Among 13 sheets that contain chlorine, one with an ionisation energy of 7.7 eV, within 0.1 eV, is to be found. Candidates are calculated one at a time with PBEsol+D3(BJ) in GPAW. Relaxation of the structures was done earlier, with PBE+D3(BJ), a different method. The candidates and their band gap, taken from earlier calculations:

| candidate | form | band gap (eV) |
|---|---|---|
| LiBiBr2Cl2 | 5 layers | 2.502 |
| Bi2BrClO2 | single layer | 2.393 |
| ZnCdCl4 | 2 layers | 3.875 |
| BiClO | 2 layers | 2.547 |
| ZnCd2Cl6 | single layer | 3.939 |
| MgCdCl4 | 3 layers | 3.877 |
| Mg2BrCl3 | single layer | 5.782 |
| Cd3HgBr3Cl5 | single layer | 2.714 |
| Cd2HgCl6 | 2 layers | 2.742 |
| MgZnCl4 | 3 layers | 4.246 |
| AlCl3 | 3 layers | 5.162 |
| LiBiCl4 | 3 layers | 2.726 |
| CaCdCl4 | single layer | 4.016 |

Previous results for sheets that contain chlorine indicate that a larger band gap mostly comes with a higher ionisation energy. Candidates were chosen with this in mind. First candidate: MgCdCl4. Result: 7.9 eV. Too high. Next comes ZnCdCl4, whose band gap is smaller (3.875 eV). Result: 7.9 eV. The result is too high, so a crystal with a smaller band gap is taken next: Cd2HgCl6, with 2.742 eV. It gives 7.7 eV. This crystal matches the target, so the search is stopped. Total: three runs.